**Matching a target maximum zone-centre phonon frequency without LO shift within a set of crystals of three elements**

The 8 candidates are crystals of three elements, and the aim is a maximum zone-centre phonon frequency without LO shift of 373 cm⁻¹ within 20 cm⁻¹. Calculations use revPBE+D3(BJ) in VASP, one candidate per run. The mean atomic mass of each candidate is already known and is listed below.

```
candidate  structure  mean atomic mass (u)
InCuO2      P6_3/mmc                    53
In2TeSe          R3m                   109
SiGeO4          Cmmm                    27
Al2TeSe          R3m                    65
MgSnN2           R3m                    43
GaInAs2        P-4m2                    84
GaInP2         P-4m2                    62
Ca3SnO         Pm-3m                    51
```

Previous results for crystals of three elements indicate that a higher mean atomic mass mostly comes with a lower maximum zone-centre phonon frequency without LO shift. Candidates were chosen with this in mind.

A first calculation, for InCuO2, gives 696 cm⁻¹. The result is too high, so a crystal with a higher mean atomic mass is taken next: In2TeSe, with 109 u. It gives 211 cm⁻¹. From a straight line through the two latest results, a mean atomic mass of about 90 u is expected to meet the target. GaInAs2, with 84 u, is nearest among the remaining ones. Result: 245 cm⁻¹. Below target, so the next candidate has a lower mean atomic mass: Al2TeSe at 65 u, giving 457 cm⁻¹. No crystal was found after four runs. A mean atomic mass between 65 u and 84 u is indicated by the results and by the rule that guided the search. No untried candidate lies in this interval. The nearest value obtained was 457 cm⁻¹, for Al2TeSe.